Share of P replaced by Sb as a control on the density of InP (zinc blende)

Which share of P replaced by Sb gives InP (zinc blende) a density of 4.91 g/cm³, within 0.05 g/cm³? We answer this with LDA calculations in VASP. We treat the settings as a discrete list: 0, 25, 50, 75 and 100 %. A run at any value outside this list is not possible.

The first run, at 50 %, gives 5.47 g/cm³. That is too high, and one run does not show which way to go, so we try 25 %. It gives 5.20 g/cm³. The direction is right and the step too short, so we continue to 0 % and obtain 4.88 g/cm³. This is within the tolerance, so the search stops here. For exactly 4.91 g/cm³, interpolation between the runs suggests about 2.3 %.